Our goal is a strain normal to the plane of -0.7 % for ZnS (P6_3mc), within 0.2 %, and the setting we can change is the biaxial strain in the (10-10) plane. We find it by running PET-OMat-S calculations in UPET. The settings available to us are limited to -2, -1, +1 and +2 %, so the search has to stay within these values.

Our first calculation is at +2 %, and the result is -1.4 %. At this point the result is too low. Here a basic fact helps us: a crystal that is stretched in a plane usually gets thinner across it. Following it, we choose +1 % for the next run and obtain -0.8 %. Because this is within the tolerance, the search is finished after two runs.